### Finding a crystal with the right band gap among crystals that contain phosphorus

Among 12 crystals that contain phosphorus, which one has a band gap of 1.89 eV, within 0.10 eV? We calculate the band gap one candidate at a time with HSE06 in VASP. Before any of this, the structures had been relaxed with a different method, PBEsol. For every candidate the mean atomic mass is already known, and here it is:

| candidate | structure | mean atomic mass (u) |
|---|---|---|
| TaP4 | P4/mmm | 60.97 |
| GaTlAsP | R3m | 95.00 |
| CdGeP2 | Amm2 | 61.75 |
| AlGa2AsP2 | Cm | 50.55 |
| NbP | WC type | 61.94 |
| Al2GaP3 | P3m1 | 36.10 |
| AlB4P4N | R3m | 20.81 |
| Al3As2P | Imm2 | 43.63 |
| Ga3As2P | I-4m2 | 65.00 |
| In5SbAs2P2 | R3m | 90.77 |
| Na3P2NO6 | Imm2 | 20.08 |
| CsTlP2S6 | Imm2 | 59.16 |

So, going by earlier results for crystals that contain phosphorus, a higher mean atomic mass mostly means a smaller band gap, and that is how the candidate is chosen. Our first pick is In5SbAs2P2. It comes out at 0.00 eV. Since that is too low, AlGa2AsP2, with a lower mean atomic mass of 50.55 u, is next. Result: 2.14 eV. A straight line through the last two results puts the target at a mean atomic mass of about 55.25 u. Among the candidates left, CsTlP2S6 comes nearest with 59.16 u, and it gives 2.71 eV. The rule of thumb let us down with CsTlP2S6, whose result moved away from the target. The mean atomic mass is only part of the picture, and we continue. We're above the target, so we pick Ga3As2P, whose mean atomic mass of 65.00 u is higher. That gives 1.85 eV. So this is the crystal we were looking for.